We search 13 crystals of space group P4/mmm for a maximum zone-centre phonon frequency without LO shift of 224 cm⁻¹, within 9 cm⁻¹. Each candidate needs its own calculation. These use PET-OMAD-S in UPET.

For all candidates, the mean atomic mass is known in advance. It is listed below.

```
candidate,mean atomic mass (u)
AlGaRu2,74.7
Sr6CSN2,59.8
AlGaBi2,128.7
NiPt2Ru,137.5
TiTaVAl5,51.8
InAg6Sn,110.1
InPt5P,160.2
Ti2CuAg,66.8
TiRu2Mo,86.5
Na2ScTlCl6,50.8
Al4CuAg,46.6
NbAlRu2,80.5
CaCdO2,46.1
```

We know something about crystals of space group P4/mmm from earlier results. When their mean atomic mass rises, their maximum zone-centre phonon frequency without LO shift mostly falls. So a candidate with a higher mean atomic mass likely has a lower maximum zone-centre phonon frequency without LO shift.

The first calculation is for NbAlRu2. It gives 378 cm⁻¹. The result is above the target. The next candidate should have a higher mean atomic mass. We take NiPt2Ru, whose mean atomic mass is 137.5 u. It gives 223 cm⁻¹. This crystal meets the tolerance. The search ends after two runs.